Calculations with UPET at the PET-OMAD-S level are applied to 9 crystals with the rock-salt structure, one at a time, to find a crystal whose lattice parameter a is 4.775 Å within 0.060 Å. The table below gives the mean atomic mass of each candidate, which is known beforehand.

\begin{tabular}{lr}
\hline
candidate & mean atomic mass (u) \\
\hline
ScTe & 86.28 \\
GaSb & 95.74 \\
SbTe & 124.68 \\
AgCl & 71.66 \\
NbC & 52.46 \\
LuBi & 191.97 \\
TlI & 165.64 \\
CaO & 28.04 \\
GaP & 50.35 \\
\hline
\end{tabular}

Earlier results for crystals with the rock-salt structure point to a common trend: where the mean atomic mass is higher, the lattice parameter a is mostly larger as well. This relation guided the choice of candidates. The first candidate is GaP, whose lattice parameter a comes out as 5.089 Å. As the result exceeds the target, the search turns to a crystal with a lower mean atomic mass, namely CaO (28.04 u), and obtains 4.766 Å. As this result meets the target within the tolerance, this crystal is the one being looked for, and the search was complete after two runs.